### Search among crystals of space group P2_1/m for a target static permittivity

This search goes through 10 crystals of space group P2_1/m to find a static permittivity of 9.2 within 0.4. The calculations use PBEsol in VASP 6.6.1, one candidate at a time. The table below gives the band gap of each candidate. All values come from earlier calculations.

<table>
<tr><th>candidate</th><th>band gap (eV)</th></tr>
<tr><td>BaSO3</td><td>4.28</td></tr>
<tr><td>LaScO3</td><td>3.82</td></tr>
<tr><td>BaSeO3</td><td>3.72</td></tr>
<tr><td>KClO3</td><td>5.43</td></tr>
<tr><td>CsClO3</td><td>5.50</td></tr>
<tr><td>Si2SnN4</td><td>2.19</td></tr>
<tr><td>PbSO3</td><td>3.27</td></tr>
<tr><td>Ba2BrClF2</td><td>4.81</td></tr>
<tr><td>KIO3</td><td>3.00</td></tr>
<tr><td>RbClO3</td><td>5.51</td></tr>
</table>

The choice of candidates is guided by earlier results for crystals of space group P2_1/m. In these, the static permittivity is mostly lower when the band gap is larger.

The first calculation, for RbClO3, gives 4.8.

Since the value is too low, KClO3 is taken next for its smaller band gap of 5.43 eV. The result is 5.1.

The value lies below the target. The next choice is BaSO3, with a smaller band gap of 4.28 eV. It gives 9.0.

The crystal therefore meets the target. No further candidates were examined.